Finding the strain along [11-20] under uniaxial stress at which Si3Ge5 (P3m1) reaches a given maximum zone-centre phonon frequency without LO shift

I looked for the strain along [11-20] under uniaxial stress at which the maximum zone-centre phonon frequency without LO shift of Si3Ge5 (P3m1) comes to 502.7 cm⁻¹, within 0.6 cm⁻¹, using Tersoff in LAMMPS 22 Jul 2025. We can only run the calculations at -2.4, -1.6, -0.8 and 0 %.

Run one, at 0 %: 501.3 cm⁻¹. With the first run at the limit of the range giving a value that was too low, every remaining setting lies on one side of it. Next in line was -0.8 %, which gave 502.9 cm⁻¹. The result is within the tolerance. The search is finished after two runs. Exactly 502.7 cm⁻¹ would correspond to about -0.700 %, by interpolation between the runs.